Target mean nearest-neighbour distance of NbAlO4 (P-4m2): search over the pressure

This search seeks the pressure for which the mean nearest-neighbour distance of NbAlO4 (P-4m2) equals 1.901 Å within 0.001 Å. All runs are PBEsol calculations in VASP. Only the settings 0, 5, 10 and 20 GPa are available for calculation.

At 10 GPa, the first run yields 1.888 Å. The last result was too low. The relevant physical fact is that pressure usually brings the atoms closer together. Accordingly, 5 GPa was chosen next. This run gave 1.894 Å. A straight line through the last two runs reaches the target at about -0.8 GPa. The nearest available setting is 0 GPa, which gives 1.901 Å. This is within the tolerance. The search is complete.